Finding the biaxial strain in the (001) plane that gives Mg3ZnO4 (I4/mmm) a chosen Debye temperature

For Mg3ZnO4 (I4/mmm), a Debye temperature of 754.6 K is targeted, with a tolerance of 3.0 K. The biaxial strain in the (001) plane is varied, and each setting is calculated with PBEsol in Quantum ESPRESSO. Only the settings 0, +1.2, +2.4 and +3.6 % are accessible in the calculations.

The search begins at +2.4 %, which gives 737.6 K. This value is too low. A single run does not show which way to go, so a second run is made at +3.6 %. It gives 717.5 K. The last two runs suggest, by a linear estimate, a setting of about +1.4 %. The closest available one is +1.2 %. It gives 756.5 K. With this result, the target of 754.6 K is met within the tolerance. The search is complete.